### Control of minimum direct gap in HfTiO4 (I-4m2) by pressure

Using PBE0 in VASP 6.6.1, runs at several settings of the pressure are made until the minimum direct gap of HfTiO4 (I-4m2) lies within 0.009 eV of 4.975 eV. Before these calculations, all structures had been relaxed with LDA. The available settings are limited to 0, 5, 10 and 20 GPa.

A first calculation at 0 GPa gives 4.898 eV. With the extreme setting already giving too low a value, only settings in one direction are left to test. Next is 5 GPa, with a result of 4.955 eV. This step was in the right direction but too short. Continuing to 10 GPa gives 5.002 eV. Since 4.975 eV falls between the results for the neighbouring settings 5 GPa and 10 GPa, and neither result is within the tolerance, no setting is accepted. The closest is 5 GPa, with 4.955 eV. A straight line through both results meets the target at about 7.1 GPa.